To find the strain along [001] under uniaxial stress that brings the mean nearest-neighbour distance of ZrCo2Si2 (I4/mmm) to 2.350 Å (tolerance 0.001 Å), we ran a series of PBEsol calculations in VASP. Only the settings -1.5, 0, +1.5 and +3 % are accessible in the present set of runs.

We started at +3 %, which gives 2.359 Å. At this stage the result was too high. It is known that stretching a crystal usually moves its atoms apart, so 0 % was chosen next, giving 2.350 Å. This lies within the tolerance, and the search for 2.350 Å ended after two runs.